Target: a mean nearest-neighbour distance of 2.118 Å for Al5As2PN2 (R3m), within 0.001 Å. Setting to vary: strain along [0001] under uniaxial stress. Each value is calculated with PET-OMAD-S in UPET. Runs are possible only at -2.4, -1.6, -0.8 and 0 %.

First run: 0 %. Result: 2.127 Å. We try -0.8 % next, because the value is too high and stretching a crystal usually moves its atoms apart. The run gives 2.123 Å.

The last two runs define a straight line. It meets the target at roughly -1.80 %. At -1.6 %, the nearest setting, we get 2.119 Å. That is close enough to 2.118 Å. We stop here.